Target: effective hole mass of 2.756 mₑ ± 0.100 mₑ among 12 crystals that contain magnesium. Candidates are calculated one by one with LDA in SIESTA. Geometry relaxation was done separately, with PBEsol.

The candidates and their minimum direct gaps, as found in earlier calculations, are as follows.

\begin{tabular}{lr}
\hline
candidate & minimum direct gap (eV) \\
\hline
Mg4Cd3Se3S4 (R3m) & 1.256 \\
Mg6TeSe4S (P3m1) & 1.520 \\
Ca2MgAs2H4O10 (P-1) & 3.896 \\
MgZn2Cd2Te5 (Imm2) & 1.060 \\
Mg2SnO3 (P-3m1) & 1.006 \\
MgZn2O3 (Cmc2\_1) & 1.642 \\
MgTa2O6 (P-42\_1m) & 3.206 \\
MgZn3Te2Se2 (P3m1) & 0.758 \\
MgGaInO4 (Imma) & 2.168 \\
MgZnSe2 (P3m1) & 1.667 \\
MgZrAl2O6 (Imm2) & 3.496 \\
Mg5ZnO6 (Cm) & 2.972 \\
\hline
\end{tabular}

Earlier results for crystals that contain magnesium show that those with a larger minimum direct gap mostly have a larger effective hole mass. This guides the choice of the next candidate.

The search starts at MgZn2O3, which gives an effective hole mass of 0.766 mₑ. Below target. Next is MgZrAl2O6, with a larger minimum direct gap of 3.496 eV: 1.281 mₑ. The result is too low. Moving to a larger minimum direct gap, Ca2MgAs2H4O10 at 3.896 eV gives 3.211 mₑ. After three runs, no crystal was found. The search rule and the results point to a minimum direct gap from 3.496 eV to 3.896 eV. No remaining candidate lies in that window. Closest so far: Ca2MgAs2H4O10, with 3.211 mₑ.